**Searching among films that contain mercury for a target work function**

Looking for a work function of 3.653 eV within 0.080 eV among 11 films that contain mercury, calculating one candidate at a time with PBEsol in VASP. Each candidate's mean nearest-neighbour distance is known from previous calculations and listed below.

| candidate | crystal structure | film | mean nearest-neighbour distance (Å) |
|---|---|---|---|
| CaHg(110) | – | 10 Å, Hg at the surface | 3.17 |
| AlAuHg(001) | – | 9 Å, Hg at the surface | 2.80 |
| YHg(110) | CsCl type | 13.0 Å | 3.13 |
| LiCu2Hg(0001) | – | 7 Å, Cu at the surface | 2.53 |
| Ca2ZnHg(110) | – | 10 Å, Zn at the surface | 3.08 |
| BaHg(110) | CsCl type | 11.6 Å | 3.42 |
| LaHg2(11-20) | – | 8 Å, Hg at the surface | 3.06 |
| La3Ga4Hg2(11-20) | – | 8 Å, Ga at the surface | 3.00 |
| Na2HgSn(110) | F-43m | 7.6 Å | 3.03 |
| Ti3Au4Hg2(001) | – | 13 Å, Hg at the surface | 2.81 |
| TaHgS2(11-20) | R-3m | 6.6 Å | 2.46 |

Among films that contain mercury, a larger mean nearest-neighbour distance mostly goes with a smaller work function in earlier results. We use that to guide the choice.

1. The first run is Ti3Au4Hg2(001), giving 4.594 eV.
2. Too high, so we chose YHg(110), with a larger mean nearest-neighbour distance of 3.13 Å. It gives 3.661 eV.

YHg(110) does it, with 3.661 eV. That is two runs in total.